Screening films with (11-20) faces for a wanted surface energy

This search covers 12 films with (11-20) faces and looks for a surface energy of 0.71 J/m² within 0.09 J/m², using PET-OMat-S as implemented in UPET for one candidate after another.

Earlier calculations give the mean nearest-neighbour distance for each candidate, as listed below.

```
candidate          crystal structure   film  mean nearest-neighbour distance (Å)
CrSb(11-20)                NiAs type  4.0 Å                                2.661
HfTiCN(11-20)                    R3m  6.3 Å                                2.025
AlCo(11-20)                     R-3m  6.7 Å                                2.434
TaWMoP3(11-20)                  P3m1  8.1 Å                                2.437
AuGe2SbTe5(11-20)               P3m1  6.5 Å                                2.751
MgZn2N2(11-20)                 P-3m1  5.0 Å                                2.058
CrN(11-20)                  P6_3/mmc  6.6 Å                                1.922
ZnNiSn2(11-20)                 P-3m1  4.2 Å                                2.522
TaNbCN(11-20)                    R3m  6.3 Å                                2.114
MgZn3Se2S2(11-20)               P3m1  8.0 Å                                2.370
AlB4As5(11-20)                   R3m  5.3 Å                                2.088
ZnInAsTe(11-20)                  R3m  8.6 Å                                2.561
```

Among films with (11-20) faces, a larger mean nearest-neighbour distance mostly goes with a lower surface energy, according to earlier results. This tells us where to look first. The first candidate is AuGe2SbTe5(11-20). Its surface energy comes out as 0.25 J/m². That is too low, so next we take a crystal with a smaller mean nearest-neighbour distance: CrSb(11-20), whose mean nearest-neighbour distance is 2.661 Å. It gives 0.73 J/m². That is close enough to 0.71 J/m², and this crystal is the one we were after.